Searching among films that contain tin for a chosen band gap

Among 12 films that contain tin, we look for one with a band gap of 0.550 eV, within 0.040 eV. The band gap is calculated for one candidate at a time with PBE in VASP 6.6.1. For each of the candidates, the mean nearest-neighbour distance is known from previous calculations:

| candidate | crystal structure | film | mean nearest-neighbour distance (Å) |
|---|---|---|---|
| Ni3Sn2Sb2(001) | C2/m | 15.6 Å | 2.5941 |
| Ti3AlGaSn(001) | – | 14 Å, Sn at the surface | 2.7642 |
| Pd3Sn(111) | Cu3Au type | 4.7 Å | 2.7974 |
| Cu3Sn(0001) | P6_3/mmc | 6.5 Å | 2.6560 |
| GeSnTeS(11-20) | R3m | 8.3 Å | 2.6081 |
| SiSnSeO3(100) | – | 9 Å, Se at the surface | 1.9068 |
| SnS(110) | Pnma | 5.7 Å | 2.5166 |
| SiSnC2(110) | I-42d | 6.7 Å | 1.9138 |
| MgSnN2(11-20) | P3m1 | 8.6 Å | 2.0335 |
| SnO2(001) | Pbcn | 7.9 Å | 2.0425 |
| CuAuSn2(11-20) | P-3m1 | 8.6 Å | 2.6988 |
| TiSnPb2O6(010) | Amm2 | 16.0 Å | 2.0386 |

Earlier results for films that contain tin show that those with a larger mean nearest-neighbour distance mostly have a smaller band gap. This trend guides the choice among the candidates.

1. Starting with CuAuSn2(11-20), we find a band gap of 0.000 eV.
2. Too low, so we move to a smaller mean nearest-neighbour distance. The choice is Ni3Sn2Sb2(001), whose mean nearest-neighbour distance is 2.5941 Å, and its result is 0.000 eV.
3. Since the value falls short, the search moves to SnO2(001), whose mean nearest-neighbour distance of 2.0425 Å is smaller. It gives 0.569 eV.

With this, the target of 0.550 eV is met within the tolerance, and the search among the crystals is over.